We look among 14 films that contain zinc for one whose electron affinity is 3.16 eV, to within 0.07 eV. Each candidate is calculated separately with PBE+D3 in SIESTA 5.4.2.

Earlier calculations give the mean nearest-neighbour distance for each candidate, as follows.

```
candidate	crystal structure	film	mean nearest-neighbour distance (Å)
Zn3Te2Se(10-10)	–	11 Å, Se at the surface	2.5363
ZnTe(10-10)	wurtzite	11.3 Å	2.6323
ZnSe(110)	zinc blende	8.0 Å	2.4472
ZnO(10-10)	wurtzite	11.2 Å	1.9479
MgZnTe2(11-20)	P3m1	8.8 Å	2.6837
Zn5Se3O2(110)	–	10 Å, O at the surface	2.1982
Mg2Zn3Te5(010)	R3m	4.4 Å	2.6727
Zn5Se3S2(110)	–	10 Å, S at the surface	2.3809
NaZnP(100)	P4/nmm	6.0 Å	2.5692
MgZn3CdSe5(11-20)	R3m	8.2 Å	2.4787
ZnCdTeSe(11-20)	R3m	8.6 Å	2.5600
ZnSnO3(100)	C2/m	12.6 Å	1.9868
ZnHg2Te3(010)	Imm2	6.9 Å	2.7294
MgZnSe2(11-20)	R3m	8.3 Å	2.4788
```

Earlier results for films that contain zinc show that those with a larger mean nearest-neighbour distance mostly have a smaller electron affinity. That guides the choice here. The first crystal calculated is Zn3Te2Se(10-10). Result: 3.60 eV. Since that is too high, we pick a crystal with a larger mean nearest-neighbour distance, namely MgZnTe2(11-20) at 2.6837 Å. It gives 3.12 eV. That fits, so the search stops with this crystal after two runs.